The search covers 14 crystals that contain lanthanum, looking for an elastic constant C33 of 149.54 GPa give or take 9.00 GPa. Each candidate is calculated in turn, with SevenNet-l3i5 in SevenNet 0.13.0. The table lists the mean nearest-neighbour distance for each candidate, taken from earlier calculations.

```json
[
  {"candidate": "LaMnZn2", "structure": "P4/mmm", "mean nearest-neighbour distance (Å)": 2.7758},
  {"candidate": "LaTiAgO4", "structure": "I4mm", "mean nearest-neighbour distance (Å)": 2.0699},
  {"candidate": "La2HSe2F", "structure": "P-6m2", "mean nearest-neighbour distance (Å)": 2.6516},
  {"candidate": "LaLuAl2O6", "structure": "P-3m1", "mean nearest-neighbour distance (Å)": 1.9513},
  {"candidate": "La2TiRuO6", "structure": "P4/mmm", "mean nearest-neighbour distance (Å)": 2.1215},
  {"candidate": "LaYSc2O6", "structure": "P3m1", "mean nearest-neighbour distance (Å)": 2.1894},
  {"candidate": "LaScTa2O8", "structure": "I-4", "mean nearest-neighbour distance (Å)": 1.9725},
  {"candidate": "KLaHf2Se6", "structure": "P4/mmm", "mean nearest-neighbour distance (Å)": 2.8014},
  {"candidate": "RbLaHf2O6", "structure": "P4/mmm", "mean nearest-neighbour distance (Å)": 2.2298},
  {"candidate": "La2TiFeO6", "structure": "P4/mmm", "mean nearest-neighbour distance (Å)": 2.1112},
  {"candidate": "La2LuScO6", "structure": "P-6m2", "mean nearest-neighbour distance (Å)": 2.1838},
  {"candidate": "LaGd2YO6", "structure": "P3m1", "mean nearest-neighbour distance (Å)": 2.3452},
  {"candidate": "LaTiAl2O6", "structure": "P4/mmm", "mean nearest-neighbour distance (Å)": 1.9865},
  {"candidate": "LaScAl2O6", "structure": "P4/mmm", "mean nearest-neighbour distance (Å)": 2.0126}
]
```

Earlier results suggest a rule for crystals that contain lanthanum. Those with a larger mean nearest-neighbour distance mostly show a lower elastic constant C33, and the next candidate is picked accordingly.

For RbLaHf2O6, the first candidate, the elastic constant C33 is 344.78 GPa.

Since the value is too high, KLaHf2Se6 is chosen for its larger mean nearest-neighbour distance of 2.8014 Å. Its result is 130.14 GPa.

Linear estimate from the last two results: a mean nearest-neighbour distance of about 2.7497 Å. The closest remaining candidate is LaMnZn2, at 2.7758 Å. It gives 113.12 GPa.

For LaMnZn2, the result moved away from the target rather than towards it. Mean nearest-neighbour distance is therefore not the whole story. The search continues. Since the value is too low, La2HSe2F is chosen for its smaller mean nearest-neighbour distance of 2.6516 Å. Its result is 113.27 GPa.

Below the target, so the search moves to a smaller mean nearest-neighbour distance. LaGd2YO6, with 2.3452 Å, gives 149.14 GPa.

The crystal matches the target of 149.54 GPa, so no further crystals need checking.